Calculations with PET-OMat-S in UPET are used to determine the strain along [1-100] under uniaxial stress at which the volume per atom of Li2ZnCdP2 (R3m) comes to 17.23 Å³, within a tolerance of 0.02 Å³. For this question we are restricted to runs at -4.5, -3, -1.5 and 0 %.

The search opens with a run at 0 %, and the result is 17.54 Å³. The result up to this point is too high. It is known that stretching a crystal usually gives it more volume, so the setting has to be shifted accordingly, and with -1.5 % the calculation gives 17.38 Å³. Drawing a straight line through the two latest results, we expect the target near -2.9 %. We therefore run at -3 %, the closest setting available, and obtain 17.23 Å³. Since this is within the tolerance, no further runs are needed, and the search ends after three runs.